Among 11 crystals of space group Cm, one with a mean nearest-neighbour distance of 2.8919 Å, within 0.0300 Å, is sought. Each candidate gets its own PBEsol calculation in CP2K. Known mean atomic mass of each candidate:

```
candidate,mean atomic mass (u)
Ge5Sn3,89.91
Li2GeSe3,53.90
NiPt3Si4,94.53
ZnCdHg2S4,88.40
Pt2SnPb7,195.93
Bi2Sb2P3I3,113.51
KYHg2Cl8,67.73
Al5CuPt,56.22
ScGa3O6,35.01
Al8In2Sb2As3P5,53.43
ScTaNbAlO8,39.48
```

For crystals of space group Cm, earlier calculations found a larger mean nearest-neighbour distance mostly where the mean atomic mass is higher. The next candidate is picked on that basis.

The first candidate is Ge5Sn3. Its mean nearest-neighbour distance comes out as 2.5942 Å. Since the value is too low, Bi2Sb2P3I3 is tried next for its higher mean atomic mass of 113.51 u. It gives 2.7584 Å. That is below the target, so the next candidate should have a higher mean atomic mass: Pt2SnPb7, whose mean atomic mass is 195.93 u. It gives 2.9119 Å. That matches the target of 2.8919 Å within the tolerance. Search done after three runs.